Which of the crystals of space group R-3m that contain nitrogen has the required Debye temperature

Which of 14 crystals of space group R-3m that contain nitrogen has a Debye temperature of 656.91 K, within 30.00 K? We calculated the Debye temperature for one candidate at a time with PBEsol in VASP 6.6.1. The mean atomic mass is already known for each candidate:

| candidate | mean atomic mass (u) |
|---|---|
| YScIn2N4 | 52.4 |
| SrHfN2 | 73.5 |
| LaZrN2 | 64.5 |
| Zr2CN | 52.1 |
| Li9PN2 | 10.1 |
| MgPbN2 | 64.9 |
| Ba2NCl | 81.0 |
| HfSi5N8 | 30.8 |
| GaAlN2 | 31.2 |
| ScAlIn2N4 | 44.7 |
| InAlN2 | 42.5 |
| Pb2HN | 107.4 |
| NaNbN2 | 36.0 |
| ScAl2InN4 | 33.7 |

For crystals of space group R-3m that contain nitrogen, earlier results show that a higher mean atomic mass mostly goes with a lower Debye temperature. The choice of candidate follows this.

For YScIn2N4, the first candidate, the Debye temperature is 533.09 K. Since the value falls short, we chose NaNbN2, with a lower mean atomic mass of 36.0 u, and obtained 640.37 K. So NaNbN2 is the answer, at 640.37 K, found in two runs.